For ZrPt3Si4 (Pm), a volume per atom of 16.107 Å³ is wanted, within 0.030 Å³. The biaxial strain in the (001) plane that gives it is found from PBEsol calculations in VASP 6.6.1. Only the settings -3, -1.5, 0, +1.5 and +3 % are available for runs.

The starting point is 0 %. There, 15.926 Å³ is found.

+3 % is chosen next. The reason is that the current value is too low and stretching a crystal usually gives it more volume. The run at +3 % gives 16.209 Å³.

A straight line through the last two runs reaches the target at about +1.9 %. The nearest available setting is +1.5 %. It gives 16.089 Å³.

This lies within the tolerance of the target. The search is finished after three runs.